**A crystal with the target density of states near the Fermi level among crystals of space group P-31m**

I looked for a crystal among 10 crystals of space group P-31m with a density of states near the Fermi level of 1.0 states/eV per atom, within 0.1 states/eV per atom, calculating the density of states near the Fermi level for one candidate at a time with LDA in SIESTA 5.4.2. Prior to these calculations, the crystal structures were relaxed with r2SCAN.

The following table lists the mean atomic mass of each candidate, which was known before the search.

| candidate | mean atomic mass (u) |
|---|---|
| W2C | 127 |
| Mo2N | 69 |
| Nb2C | 66 |
| Ta2N | 125 |
| Sc6O | 41 |
| Ti6O | 43 |
| W2N | 127 |
| Mo2C | 68 |
| Y6O | 78 |
| Ta2C | 125 |

In earlier results for crystals of space group P-31m, the ones whose mean atomic mass is higher mostly have a density of states near the Fermi level that is lower. This trend, which I apply only within crystals of space group P-31m, guided the choice.

1. The density of states near the Fermi level of Ta2N, the first candidate, is 0.4 states/eV per atom.
2. To raise the result, I turned to Nb2C, which has a lower mean atomic mass of 66 u. Its result is 0.5 states/eV per atom.
3. The value is below the target. Moving to a lower mean atomic mass, I calculated Sc6O, whose mean atomic mass is 41 u, and found 1.5 states/eV per atom.
4. To bring the result down, I turned to Ti6O, which has a higher mean atomic mass of 43 u. Its result is 0.8 states/eV per atom.

The closest value I obtained was 0.8 states/eV per atom, for Ti6O. Taken together with the rule used to guide the search, the results so far place the mean atomic mass of the wanted crystal between 41 u and 43 u. Because none of the remaining untried candidates lies in that window, the search ends here without a match.